## Search among bismuth-doped crystals for a set change in volume per atom

Target: a change in volume per atom of 2.553 %, within 0.100 %, for one of 10 bismuth-doped crystals. Calculations are done one at a time with r2SCAN in VASP.

Each candidate already has a calculated distance to the site's neighbours. These are:

```
candidate    crystal structure                      defect  mean distance to neighbours (Å)
SiGe2Sn3N8                Imm2  Bi-doped, cell of 28 atoms                           2.2920
AlCd2AgTe4                Pmm2  Bi-doped, cell of 32 atoms                           2.7773
TiSnO3                    P4mm  Bi-doped, cell of 30 atoms                           2.3682
Ga3CuAs2Te2              P-4m2  Bi-doped, cell of 32 atoms                           2.6686
In2S3                     R-3c  Bi-doped, cell of 40 atoms                           2.7754
SrSnB2O6                   R-3  Bi-doped, cell of 40 atoms                           2.2240
Ag2F                 CdI2 type  Bi-doped, cell of 27 atoms                           2.6520
Si4Sn                     C2/m  Bi-doped, cell of 30 atoms                           2.6923
Si                        C2/m  Bi-doped, cell of 32 atoms                           2.6843
Cs4Au7Sn2                 R-3m  Bi-doped, cell of 26 atoms                           2.8682
```

For bismuth-doped crystals, earlier results link a larger distance to the site's neighbours with a smaller change in volume per atom in most cases. Candidates are picked with this in mind.

Starting with Bi-doped Si4Sn, the change in volume per atom comes out at 0.465 %.

The result lies below the target. The next candidate therefore has a smaller distance to the site's neighbours: Bi-doped TiSnO3, at 2.3682 Å, which gives 0.122 %.

The rule of thumb fails for Bi-doped TiSnO3: its result lies further off. The distance to the site's neighbours is only a rough guide. To bring the value up, Bi-doped SrSnB2O6 is chosen (distance to the site's neighbours 2.2240 Å, smaller). Result: 2.625 %.

This crystal fits the target, and the search ends after three runs.